### Adjustment of strain along [001] under uniaxial stress to reach a specified volume per atom for Ta2O5 (C2/m)

This search addresses the strain along [001] under uniaxial stress at which Ta2O5 (C2/m) attains a volume per atom of 18.180 Å³ (tolerance 0.010 Å³), using VASP 6.6.1 at the PBEsol level. Only the settings 0, +0.8, +1.6 and +2.4 % were accessible to the calculations.

A value of 18.092 Å³ results from the initial calculation at +1.6 %. Because stretching a crystal usually gives it more volume and the current value was too low, +2.4 % was chosen for the next run, giving 18.177 Å³. The target of 18.180 Å³ is thus met within the tolerance, and no further runs were required.